## Picking one of the crystals of space group P-6 by its maximum zone-centre phonon frequency without LO shift

We look for a maximum zone-centre phonon frequency without LO shift of 213 cm⁻¹, within 10 cm⁻¹, among 10 crystals of space group P-6. The maximum zone-centre phonon frequency without LO shift is calculated with PET-OMat-S in UPET, one candidate at a time.

The mean atomic mass is already known for every candidate. Here it is:

```
candidate    mean atomic mass (u)
Hf3Ge3N8                    61.82
Si3Sn3P8                    49.16
TaNb2Cr3C6                  49.57
Ti6SiSnB                    49.42
Si3Ge3P8                    39.28
Ni6Si2Ge                    53.44
NbVN2                       42.97
Ba2CuTe3                   120.17
Si3Pb3P8                    68.12
Ru3Mo3SiGe2                 84.93
```

We can lean on earlier results for crystals of space group P-6. In those, crystals with a higher mean atomic mass mostly had a lower maximum zone-centre phonon frequency without LO shift. The choice follows this trend.

We start with NbVN2. The result is 661 cm⁻¹. This is too high, so we go to a crystal with a higher mean atomic mass. That is Ru3Mo3SiGe2, with 84.93 u. Its result is 400 cm⁻¹. A linear estimate through the last two points gives a mean atomic mass of about 114.99 u. Among the remaining crystals, Ba2CuTe3 is nearest (120.17 u). We get 214 cm⁻¹. So the search ends here, after three runs. This is the crystal we wanted.